# Electron affinity screening of films with (11-20) faces

Goal: pick, from 11 films with (11-20) faces, a crystal with an electron affinity of 3.2 eV within 0.1 eV. The electron affinity comes from r2SCAN+D4 runs in VASP, one candidate at a time. Before these runs, PBEsol relaxes each crystal structure. Earlier calculations give the band gap of each candidate, as listed below.

```
candidate          crystal structure                    film  band gap (eV)
MgZnTe2(11-20)                   R3m                   8.8 Å            2.7
BeO(11-20)                  wurtzite                  10.8 Å            6.9
GaIn2SbAs2(11-20)               P3m1                   4.3 Å            1.6
InAlSb2(11-20)                  P3m1                   6.7 Å            0.7
NaBiSeS(11-20)                   R3m                   6.1 Å            0.9
Al3InN4(11-20)                  P3m1                   8.0 Å            1.8
Al4C3(11-20)                    R-3m                   8.3 Å            1.2
B2PN(11-20)                        –   7 Å, P at the surface            0.4
B10As2P3N5(11-20)                  –  7 Å, As at the surface            0.6
CaLi4MgSi2(11-20)                R3m                   6.7 Å            0.4
CdTe(11-20)                 wurtzite                   9.2 Å            2.2
```

Earlier results show a trend within films with (11-20) faces. A larger band gap mostly comes with a smaller electron affinity, which points to the next candidate. The search begins with CdTe(11-20). Its electron affinity comes out at 3.5 eV. Above target. Next comes MgZnTe2(11-20), with a larger band gap (2.7 eV), and the result is 3.1 eV. That result matches the target within the tolerance, and this crystal is the one the search looks for.